Looking through crystals that contain lanthanum for a given formation energy

This entry searches 13 crystals that contain lanthanum for one with a formation energy of -1.6289 eV/atom, allowing 0.1000 eV/atom. I calculate candidates in turn with LDA, using Quantum ESPRESSO. For each candidate, the table below lists the mean nearest-neighbour distance from earlier calculations.

| candidate | structure | mean nearest-neighbour distance (Å) |
|---|---|---|
| La4SbAs3 | Pm-3m | 3.08 |
| KLaHf2O6 | P4/mmm | 2.18 |
| La2ScAlO6 | P4/mmm | 2.05 |
| La2ScTi | Pmm2 | 3.12 |
| K3La2YTe6 | C2/m | 3.16 |
| LaCu | CsCl type | 3.07 |
| La4Te3S | Pm-3m | 3.11 |
| LaSc3C | Pm-3m | 2.50 |
| KLaZr2O6 | I-42m | 2.17 |
| La2HfFeS6 | Fm-3m | 2.41 |
| La2MnAlO6 | P4/mmm | 2.03 |
| LaNbO4 | C2/c | 1.97 |
| RbLaF4 | R-3m | 2.40 |

Among crystals that contain lanthanum, the mean nearest-neighbour distance and the formation energy have mostly risen together in earlier results: where the mean nearest-neighbour distance is larger, the formation energy is usually higher. The search uses this as a guide. The first candidate is LaCu, and its formation energy comes out as -0.0523 eV/atom. Since the value is too high, a smaller mean nearest-neighbour distance is needed. LaSc3C has 2.50 Å and gives -0.1029 eV/atom. Above target. The next choice is La2MnAlO6, with a smaller mean nearest-neighbour distance of 2.03 Å, giving -3.3162 eV/atom. The last two results, on a straight line, call for a mean nearest-neighbour distance near 2.28 Å. KLaHf2O6 comes closest with 2.18 Å and gives -3.6628 eV/atom. KLaHf2O6 does not follow the rule of thumb: its result moved away from the target. So mean nearest-neighbour distance is not the whole story. The search goes on. Since the value is too low, a larger mean nearest-neighbour distance is needed. La2HfFeS6 has 2.41 Å and gives -1.6069 eV/atom. So this is the crystal that fits the target of -1.6289 eV/atom. The search ends after five runs.